**Biaxial strain in the (001) plane as a control parameter for the volume per atom of CeFeSi (P4/nmm)**

At which biaxial strain in the (001) plane does the volume per atom of CeFeSi (P4/nmm) come to 18.6 Å³, within 0.1 Å³? This is determined from PBE calculations carried out in VASP. Within the present scheme, calculations are possible exclusively at -3, -1.5, 0, +1.5 and +3 %.

The search begins at -1.5 %, where the value is 17.9 Å³.

The current value is too low. It is known that stretching a crystal usually gives it more volume. The search therefore moves to +1.5 %, which yields 18.6 Å³. With this result inside the tolerance, the search ends.